Finding the biaxial strain in the (0001) plane that gives Al8C4S3O (R3m) a set volume per atom

For Al8C4S3O (R3m), the biaxial strain in the (0001) plane that gives a volume per atom of 15.48 Å³, within 0.02 Å³, is sought with PET-OMat-S calculations in UPET. Available settings for runs: 0, +0.5, +1 and +1.5 %, and none in between.

Run one: 0 %, with 15.12 Å³. So far the result is too low, and stretching a crystal usually gives it more volume. The search therefore moves to +1 %: 15.36 Å³.

A linear estimate from the last two runs puts the target near +1.50 %. The closest setting, +1.5 %, yields 15.48 Å³. That meets the target of 15.48 Å³ within tolerance. The search stops here, after three runs.